The c-axis phonon-limited resistivity at 300 K of NbN (NiAs type) should come to 14.10 μΩ cm, give or take 0.10 μΩ cm. We vary the pressure and compute the c-axis phonon-limited resistivity at 300 K with r2SCAN in the unnamed plane-wave code. We can only run the calculations at 0, 4, 8 and 12 GPa.

Starting at 0 GPa yields 15.70 μΩ cm. The first run used an end setting and gave a value that was too high. Only settings on one side remain. The next is 4 GPa, which gives 14.84 μΩ cm. The linear estimate is about 7.4 GPa. We use 8 GPa, the nearest setting, and obtain 14.08 μΩ cm. This is within the tolerance, so the search ends.